Finding which of the 10 crystals that contain niobium has a shear modulus of 114.5 GPa, within 4.0 GPa, meant calculating the candidates one after the other, which I did with PET-OMat-S in UPET.

Each candidate's volume per atom was already available from earlier calculations, and the table below lists them.

| candidate | structure | volume per atom (Å³) |
|---|---|---|
| Sc2TaNbRu4Si4 | Pm | 15.47 |
| Nb2NiWMo4 | P4/mmm | 15.88 |
| HfNb7N8 | P2/m | 11.17 |
| TaNbS8 | P422 | 18.64 |
| Nb6C5N | C2/m | 11.41 |
| TaNbCrMoC2 | P3m1 | 12.68 |
| NbC | rock salt | 11.43 |
| TaNbVN3 | P3 | 10.98 |
| Nb3Co2Mo | Fmm2 | 15.26 |
| HfNb4C2N3 | R3m | 11.41 |

For crystals that contain niobium, earlier results show the volume per atom and shear modulus mostly move in opposite directions: where the volume per atom is larger, the shear modulus is mostly lower. That guided the choice.

1. For NbC, the first one I calculated, the result was 149.9 GPa.
2. Since the result was above the target, I moved to Nb3Co2Mo, with a larger volume per atom of 15.26 Å³, and got 64.9 GPa.
3. A straight line through the last two results puts the target at a volume per atom of about 13.03 Å³. Of the crystals left, TaNbCrMoC2 comes nearest, at 12.68 Å³, and it gave 103.2 GPa.

After three runs, the search has come up empty. Going by the results so far and the rule we used to pick candidates, the crystal we want should have a volume per atom between 11.43 Å³ and 12.68 Å³, but none of the untried candidates falls in that range. The closest we got was TaNbCrMoC2's, at 103.2 GPa.